Pressure and the Drude plasma energy of TiRu (CsCl type)

This section determines the pressure at which the Drude plasma energy of TiRu (CsCl type) reaches 4.90 eV, within 0.01 eV. The question is answered by calculations with PBE in VASP 6.6.1. The set of permitted settings comprises 0, 1.5, 3 and 4.5 GPa and nothing beyond these.

A first calculation is carried out at 0 GPa and returns 4.74 eV. The search began at the edge of the range of settings, where the computed value proved too low. All remaining candidates lie on a single side, and among them 3 GPa is examined next, with a result of 4.84 eV. A straight line fitted to the last two values meets the target at approximately 4.8 GPa. The run at 4.5 GPa, the setting closest to this estimate, returns 4.90 eV. The target is thereby reached within the tolerance, and the search closes after three runs.